**Search over biaxial strain in the (001) plane for a target band gap of CaClF (P4/nmm)**

The biaxial strain in the (001) plane is sought at which the band gap of CaClF (P4/nmm) comes to 5.851 eV, to within 0.010 eV. Runs use optB88-vdW with SIESTA. Calculations are available only at -3, -1.5, 0, +1.5 and +3 %.

At -1.5 %, the starting point, the result is 5.812 eV.

Too low so far. A second run at -3 % fixes the direction and gives 5.737 eV.

Wrong direction: the next run is at +1.5 %, on the other side, giving 5.889 eV.

The last two results, joined by a straight line, point to about +0.4 %. At 0 %, the nearest setting, the result is 5.850 eV.

The result lies within the tolerance, and the search stops here.